We want the biaxial strain in the (11-20) plane at which KLaBrN (R3m) has a band gap of 2.070 eV. A deviation of up to 0.007 eV is acceptable. The calculations use PBEsol in Quantum ESPRESSO. Runs are possible only at the settings -0.8, 0, +0.8 and +1.6 %.

The first run is at 0 %. It gives 2.044 eV. The value falls short of the target. We do not yet know the direction of change, so a second run is made at +0.8 %. The result is 1.988 eV.

That step was in the wrong direction. We turn around and run at −0.8 %. It yields 2.067 eV. This lies within the tolerance, so we are done.

The next table summarizes the runs described so far. They are listed in the order in which they were carried out.

```
strain (%)  band gap (eV)
0                   2.044
0.8                 1.988
−0.8                2.067
```